**Setting the thickness of a film with (100) faces to obtain a target density of states near the Fermi level for Ti2N (rutile)**

The task is to find the thickness of a film with (100) faces at which Ti2N (rutile) has a density of states near the Fermi level of 0.89 states/eV per atom, to within 0.03 states/eV per atom, using calculations with PBEsol in Quantum ESPRESSO 7.5. For this task, the runs have been set up at 4.9, 7.4, 9.8 and 12.3 Å and at no other settings.

We begin with a run at 9.8 Å, which gives 1.05 states/eV per atom. The value lies above the target. Since one run does not show the direction, we try 4.9 Å next, which gives 1.50 states/eV per atom. Because the result moved away from the target, we switch to the opposite side and run at 12.3 Å, which gives 0.87 states/eV per atom. The result is within the accepted tolerance, so we can stop.